Setting the band gap of Si2GeC (I-42d) through the biaxial strain in the (001) plane

We want to know at which biaxial strain in the (001) plane the band gap of Si2GeC (I-42d) comes to 0.47 eV, give or take 0.02 eV. The calculations were done with LDA in CP2K. Keep in mind that we can run it at -1, 0, +1 and +2 %, and at no other setting.

The first run, at -1 %, gave 0.55 eV. The first run was at one end of the available settings, and its result came out too high. That leaves only the settings on one side, so the next run used +1 %, which gives 0.32 eV.

Going by a straight line through the last two points, the target should be reached near -0.3 %. The nearest available setting, 0 %, gave 0.47 eV. This result is close enough to 0.47 eV, so no further runs are needed. The search took three runs in total.